Aim of this experiment: find the pressure that brings the lattice parameter c of MgAlNi6C2 (P4/mmm) to 7.4625 Å (tolerance 0.0080 Å). Method: AM05, as implemented in VASP. Keep in mind that calculations are possible at 0, 5, 10 and 15 GPa and at no other settings.

Run 1 is made at 0 GPa. Result: 7.5149 Å. Known from physics: pressure usually shortens the lattice parameters. With the current value too high, the search moves to 10 GPa and obtains 7.4073 Å. A straight line through the last two runs reaches the target at about 4.9 GPa. The nearest available setting is 5 GPa, which gives 7.4588 Å. That is close enough to the target, and no further run is needed.